Using SIESTA with PBEsol, we determine the pressure at which the volume per atom of LuYSi2O7 (C2) comes to 12.537 Å³, allowing a tolerance of 0.030 Å³. Runs are limited to 0, 1.5, 3, 4.5 and 6 GPa, and no intermediate settings are available.

The first run, at 0 GPa, gives 12.682 Å³. So far the value is too high. It is known that pressure lowers the volume per atom. The search therefore moves to 3 GPa, which gives 12.421 Å³. The last two results define a straight line that meets the target at about 1.7 GPa. At 1.5 GPa, the nearest setting available, the value is 12.551 Å³. The deviation from the target is now within the tolerance. In all, three runs were made.